### Protocol: the pressure needed for a target density of Al4In2Sb3N3 (P3m1)

I want to find the pressure at which Al4In2Sb3N3 (P3m1) has a density of 5.54 g/cm³, within 0.02 g/cm³. For this, I run r2SCAN+rVV10 calculations in VASP. The protocol allows runs at 0, 2, 4 and 6 GPa and at no other settings.

My first calculation is at 6 GPa, with a result of 5.92 g/cm³. The last run left the value too high. Given that pressure raises the density, the next setting should be 2 GPa. With it I get 5.68 g/cm³. The linear estimate from the last two runs is about -0.3 GPa. The closest setting is 0 GPa. It gives 5.53 g/cm³. This is within the tolerance, so I stop here.